Search for the biaxial strain in the (001) plane at which Fe5Co2 (Fmmm) reaches a target density

Runs with EAM in LAMMPS determine at which biaxial strain in the (001) plane the density of Fe5Co2 (Fmmm) comes to 8.390 g/cm³, within 0.030 g/cm³. The settings open to calculation are -2.4, -1.2, 0, +1.2 and +2.4 %, and no others.

Starting at 0 % gives 8.175 g/cm³. The value so far is too low. Since stretching a crystal usually lowers its density, the next run uses −2.4 %, which gives 8.443 g/cm³. The results at −2.4 % and 0 % bracket the target. At −1.2 %, between them, the result is 8.306 g/cm³. No available setting gives 8.390 g/cm³ within the tolerance. It falls between the results for −2.4 % and −1.2 %, and the closer of these is −2.4 %, with 8.443 g/cm³. Linear interpolation suggests about −1.9 %.